# Searching among crystals that contain titanium for a chosen formation energy

The search here runs through 11 crystals that contain titanium, looking for a formation energy of −0.21 eV/atom within 0.03 eV/atom. Each candidate is calculated in turn with PET-OMAD-S, using UPET.

As a starting point, here is the volume per atom of each candidate from earlier calculations.

```
candidate          volume per atom (Å³)
TiAl4W (Amm2)                      15.3
Ti2BrN (P-6m2)                     13.2
NaTi2PC (P4mm)                     18.8
Ti2CuW3 (C2)                       15.3
TiTaWC3 (I4mm)                     10.4
TiTaC2 (P4/mmm)                    10.4
Zr2TiC3 (Immm)                     11.8
Ti2CuAu (P4mm)                     15.1
TiNb2B6 (R-3m)                      8.9
Sc2TiB6 (R-3m)                      9.3
Ti2TaRu3 (P4/mmm)                  14.6
```

For crystals that contain titanium, earlier calculations suggest that the formation energy is mostly higher when the volume per atom is larger. The choice of candidates follows that trend. Starting with Sc2TiB6, the calculation gives −0.97 eV/atom. Since the value is below the target, TiAl4W follows, its volume per atom of 15.3 Å³ being larger. It returns −0.23 eV/atom. This is the crystal the search was looking for, found after two runs.